At which strain along [001] under uniaxial stress does the transverse strain of GaSb (zinc blende) come to 0.273 %, within 0.050 %? Calculations with PBEsol in GPAW are used to answer this. Calculations are available only at the following settings: -1.6, -0.8, +0.8 and +1.6 %.

Starting at -1.6 %, the result is 0.532 %. Because a crystal that is stretched in one direction usually shrinks across it, a value that is too high points the search towards -0.8 %, where the result is 0.259 %. As this falls within the tolerance, the search is complete.